I looked for the pressure at which the lattice parameter b of TaAlO4 (Cmmm) hits 6.40 Å (tolerance 0.01 Å), using PBEsol in VASP. Runs are only available at 0, 3, 6 and 9 GPa.

First run at 0 GPa, result 6.52 Å. Since pressure usually shortens the lattice parameters and the value so far is too high, 6 GPa is the next setting to try. It gives 6.44 Å. Drawing a straight line through the last two results gives about 9.0 GPa. At 9 GPa, the closest setting, the result is 6.40 Å. So the answer is 9 GPa, giving 6.40 Å for a target of 6.40 Å, found in three runs.